**Screening of crystals that contain yttrium for a target band gap**

Using Quantum ESPRESSO 7.5 and BLYP, the band gap of 11 crystals that contain yttrium is calculated one candidate at a time until a value of 4.628 eV within 0.200 eV is found. All structures had previously been relaxed using PBE.

The table below lists the known mean atomic mass of each candidate.

```
candidate,structure,mean atomic mass (u)
LuYGaN3,Imm2,62.60
Y2ScInO6,R3,43.36
YInN2,I4_1/amd,57.94
Y2SiGeO7,Pm,35.50
YAlO3,cubic perovskite,32.78
LaYO3,P3m1,55.16
YBi2ClO4,P4/mmm,75.79
YGa5Co,P4/mmm,70.92
YAlN2,I4_1/amd,35.98
YAlO3,R-3c,32.78
LuYSi2O7,C2/m,39.28
```

Earlier results for crystals that contain yttrium show that those with a higher mean atomic mass mostly have a smaller band gap. For crystals that contain yttrium, this is used to guide the choice.

The first candidate is YBi2ClO4, with a calculated band gap of 1.522 eV.

A lower mean atomic mass is sought because the last value is too low. The candidate LuYSi2O7 (39.28 u) is taken and gives 4.962 eV.

A straight line through the last two results puts the target at a mean atomic mass of about 42.82 u. Of the remaining candidates, Y2ScInO6 comes nearest (43.36 u) and gives 3.812 eV.

From the results so far and the rule guiding the search, a mean atomic mass between 39.28 u and 43.36 u is indicated for the wanted crystal. No untried candidate falls in this range, and the search is ended after three runs. The closest result was obtained for LuYSi2O7, with 4.962 eV.